## Which of the crystals of two elements has the Debye temperature we are after?

Which of 13 crystals of two elements has a Debye temperature of 197.37 K, within 10.00 K? To find out, we calculate the Debye temperature with rSCAN in GPAW 26.7.0, one candidate at a time.

What we already know is the mean atomic mass of each crystal:

| candidate | structure | mean atomic mass (u) |
|---|---|---|
| PbTe | rock salt | 167.4 |
| BaS | rock salt | 84.7 |
| GaP | R-3m | 50.3 |
| LaZn | CsCl type | 102.1 |
| GaP | zinc blende | 50.3 |
| AlN | rock salt | 20.5 |
| PbSe | rock salt | 143.1 |
| CuCl | zinc blende | 49.5 |
| BaO | rock salt | 76.7 |
| BaCl2 | fluorite | 69.4 |
| InN | rock salt | 64.4 |
| AlAs | zinc blende | 51.0 |
| AlSb | zinc blende | 74.4 |

Among crystals of two elements, a higher mean atomic mass has mostly gone together with a lower Debye temperature in earlier results. That helps decide which candidate to try. The search begins with GaP (zinc blende), giving 448.96 K. The value lies above the target. A crystal with a higher mean atomic mass should help, so BaS (84.7 u) is next, giving 257.17 K. A straight line through the last two results puts the target at a mean atomic mass of about 95.4 u. Of the crystals left, LaZn comes closest, at 102.1 u, and it gives 228.43 K. That is too high, so the next pick has a higher mean atomic mass: PbSe, at 143.1 u. It gives 205.63 K. This is the crystal we were looking for.